The aim here is to find the pressure for which LiI (rock salt) has a minimum direct gap of 5.502 eV, to within 0.020 eV. Calculations were carried out with GPAW 26.7.0 at the r2SCAN level. Runs are available at 0, 0.5, 1 and 2 GPa and at no other settings.

The first run, at 0 GPa, gives 5.114 eV.

Since the first run was made at an extreme setting and the value obtained was too low, the remaining settings all lie on one side. Of these, 0.5 GPa is the next, and it gives 5.215 eV.

From the last two runs, a linear estimate puts the target at approximately 1.92 GPa. At 2 GPa, the closest available setting, the value is 5.489 eV.

With the target of 5.502 eV now matched within the tolerance, the search ends after three runs.

All runs described above are summarised below, in the order in which they were performed.

\begin{tabular}{lr}
\hline
pressure (GPa) & minimum direct gap (eV) \\
\hline
0 & 5.114 \\
0.5 & 5.215 \\
2 & 5.489 \\
\hline
\end{tabular}